The task is to locate the strain along [001] under uniaxial stress for which the density of ZrHfTe2Se2 (Pm) equals 7.42 g/cm³, with a tolerance of 0.01 g/cm³. All runs use LDA in SIESTA. Runs can be carried out at -2.4, -1.6, -0.8 and 0 %, and at no other settings.

The first run, at 0 %, gives 7.31 g/cm³. Given that stretching a crystal usually lowers its density, and that the present value is too low, the setting -0.8 % follows. Its result is 7.35 g/cm³.

A linear estimate based on the last two results gives about -2.20 %. At -2.4 %, the nearest available setting, the value is 7.42 g/cm³. In total three runs were needed, as this result falls within the tolerance.